Here we search 12 crystals of space group P4/mmm for a longitudinal speed of sound of 5.281 km/s, allowing 0.200 km/s. The calculations use PBEsol in Quantum ESPRESSO and treat one candidate at a time. Before starting, it helps to recall the volume per atom of the candidates, known from earlier calculations:

<table>
<tr><th>candidate</th><th>volume per atom (Å³)</th></tr>
<tr><td>ZnNi</td><td>11.4</td></tr>
<tr><td>ScAlIr2</td><td>14.7</td></tr>
<tr><td>ZrMoCN</td><td>11.0</td></tr>
<tr><td>La2PSe</td><td>26.9</td></tr>
<tr><td>La2TeS</td><td>28.9</td></tr>
<tr><td>BaSrH4</td><td>18.2</td></tr>
<tr><td>Ti2FeRe</td><td>13.7</td></tr>
<tr><td>TiVC2</td><td>9.3</td></tr>
<tr><td>Ta2Cu</td><td>17.4</td></tr>
<tr><td>Al2Ir</td><td>16.8</td></tr>
<tr><td>Al2CoCu</td><td>12.0</td></tr>
<tr><td>TiGa</td><td>15.1</td></tr>
</table>

The choice is guided by what earlier results show for crystals of space group P4/mmm. Within this group, a larger volume per atom mostly comes with a lower longitudinal speed of sound.

The calculation for TiVC2 comes first and gives 10.320 km/s. Since the value is too high, the next candidate should have a larger volume per atom. We take La2PSe, with 26.9 Å³, which gives 4.823 km/s. Since the value is too low, the next candidate should have a smaller volume per atom. We take BaSrH4, with 18.2 Å³, which gives 4.216 km/s. This result for BaSrH4 lies further from the target, which the rule of thumb did not predict. So the volume per atom is only part of the picture, and we carry on. We are below the target, and a crystal with a smaller volume per atom comes next: ScAlIr2, at 14.7 Å³. Its result is 5.147 km/s. This crystal is the one we were looking for, so the search ends here.